Among 10 crystals of space group C222, a crystal with a density of 10.242 g/cm³, within 0.200 g/cm³, is sought. The candidates are calculated individually with PET-OMAD-S in UPET 0.3.1. Each candidate is listed below together with its known mean atomic mass.

\begin{tabular}{lr}
\hline
candidate & mean atomic mass (u) \\
\hline
Al8Cu3Ir & 50 \\
ZrHfTi2O8 & 41 \\
AlGa2In2Sb5 & 100 \\
AuPdSn8 & 125 \\
SrCa3Si8 & 36 \\
MgZn5O6 & 37 \\
Ta2NbGe6 & 99 \\
Nb8C3N3 & 59 \\
Ga6SbAsP4 & 62 \\
Ti8CN3 & 36 \\
\hline
\end{tabular}

Earlier results for crystals of space group C222 show that those with a higher mean atomic mass mostly also have a higher density. This relation guides the choice of the next candidate.

For the first candidate, Nb8C3N3, the density comes out as 8.111 g/cm³. The result is too low, so a crystal with a higher mean atomic mass is taken next: Ta2NbGe6, with a mean atomic mass of 99 u. It gives 10.382 g/cm³. Since the value is sufficiently close to the target of 10.242 g/cm³, this is the crystal that was being looked for. The search required two runs.